## Selecting from crystals that contain aluminium by target shear modulus

Calculations with PET-OMAD-S in UPET 0.3.1 are run on one candidate at a time to find which of 14 crystals that contain aluminium has a shear modulus of 113.46 GPa, within 4.00 GPa. The formation energy of each candidate, from earlier calculations, is listed below.

\begin{tabular}{lr}
\hline
candidate & formation energy (eV/atom) \\
\hline
Al3Ga2InAs4P2 (P1) & -0.37 \\
Ta2Al5Cu (P4/mmm) & -0.22 \\
Al2Mo (CdI2 type) & -0.15 \\
ScAlN2 (P-4m2) & -1.51 \\
Al4In4Sb7As (Fmm2) & -0.11 \\
Al6AsP2N3 (P31m) & -0.64 \\
GaAlN2 (Cm) & -1.05 \\
Al3GaSb4 (P-43m) & -0.12 \\
Y2ScAlN4 (R3m) & -1.66 \\
Al4BiP3 (Amm2) & -0.31 \\
LuZnAlC2 (P-4m2) & 0.11 \\
Sc2AlIn2N5 (R3m) & -0.98 \\
Y2Sc2AlN5 (R3m) & -1.75 \\
Mg4AlSb (R-3m) & -0.11 \\
\hline
\end{tabular}

For crystals that contain aluminium, earlier data link a higher formation energy to a lower shear modulus in most cases, and this steers the selection.

1. First comes ScAlN2. Its shear modulus is 61.53 GPa.
2. The result falls short, so a lower formation energy is tried: Y2Sc2AlN5, at -1.75 eV/atom, gives 123.50 GPa.
3. A linear estimate from the last two results places the target near a formation energy of -1.71 eV/atom. The closest remaining candidate is Y2ScAlN4, at -1.66 eV/atom, which gives 114.45 GPa.

Target met: Y2ScAlN4 gives 114.45 GPa, after three runs in all.